To establish the strain along [1-100] under uniaxial stress that gives Al3SbAs2 (P3m1) a mean nearest-neighbour distance of 2.5285 Å, within 0.0004 Å, a series of SevenNet-l3i5 calculations is run in SevenNet 0.13.0. Calculations are available only at -1.5, -0.75, 0, +0.75 and +1.5 %.

Initially, a run is made at 0 %. It returns 2.5345 Å. So far the result is too high. It is known that stretching a crystal usually moves its atoms apart. The search therefore moves to -0.75 %, and the result there is 2.5314 Å. A straight line through the two most recent results suggests the target near -1.45 %. The closest available setting is at -1.5 %, and there the value is 2.5284 Å. The value is thus close enough to the target of 2.5285 Å, and the search concludes.